**Using share of Na replaced by Zn to adjust the lattice parameter a of Na2SiO3 (Cmc2_1)**

The goal is a lattice parameter a of 10.4759 Å for Na2SiO3 (Cmc2_1), with a tolerance of 0.0070 Å. We vary the share of Na replaced by Zn and calculate each case with MACE-MPA-0 in MACE. Only a fixed set of settings can be run: 0, 8.33, 12.5 and 25 %.

A first calculation at 12.5 % gives 10.5019 Å. We are above the target so far. To learn which way to go, we calculate at 0 % as well, which gives 10.6185 Å.

This moved the value away from the target, so we go the other way. At 25 % the result is 10.4783 Å. We are now within the tolerance, and the search is complete.